Wanted is the pressure at which the minimum direct gap of Ta3VSe10 (Amm2) comes to 0.24 eV, give or take 0.01 eV. The answer comes from calculations with PBE in GPAW. All calculations start from structures relaxed with r2SCAN. The available settings are limited to 0, 0.5, 1 and 1.5 GPa.

The search begins at 0 GPa, which gives 0.32 eV. The first run used an end setting. Its result is too high. So the remaining candidates all lie on one side. The run at 0.5 GPa comes next. It yields 0.28 eV. Joined by a straight line, the last two runs reach the target at about 1.00 GPa. So the next run is at 1 GPa, the nearest setting available. It gives 0.24 eV. This meets the target of 0.24 eV. The search took three runs.

Each run above appears in the table below. The rows follow the order of the runs.

| pressure (GPa) | minimum direct gap (eV) |
|---|---|
| 0 | 0.32 |
| 0.5 | 0.28 |
| 1 | 0.24 |